### Search over pressure for the volume per atom of MgCdSn2O6 (R3)

The question was at which pressure the volume per atom of MgCdSn2O6 (R3) reached 11.79 Å³, within 0.04 Å³. It was answered with MACE-MPA-0 calculations in MACE 0.3.16. Runs were available for 0, 3, 6 and 9 GPa, and only for these.

Starting at 0 GPa, the calculation returned 12.51 Å³. The result up to this point was too high, and pressure lowers the volume per atom. The search accordingly moved to 3 GPa, where the value was 12.24 Å³.

Taking a straight line through the previous two runs, the target lay at about 8.0 GPa. 9 GPa was the nearest setting available and gave 11.79 Å³. The result lay within the tolerance of the target, so no further runs were made.